## Pressure as a control on the volume per atom of BP (zinc blende)

The question here concerns BP (zinc blende): for what pressure is its volume per atom equal to 10.45 Å³, within 0.05 Å³? I address it with PBEsol, as implemented in ABINIT 10.8.3. Calculations are available only at the following settings: 0, 5, 10 and 20 GPa.

The run at 5 GPa, with which I began, gives 11.23 Å³. It is known that pressure lowers the volume per atom. With the current value too high, this points me towards 20 GPa, where the result is 10.46 Å³. This lies within the tolerance of the target, so I end the search here, after two runs.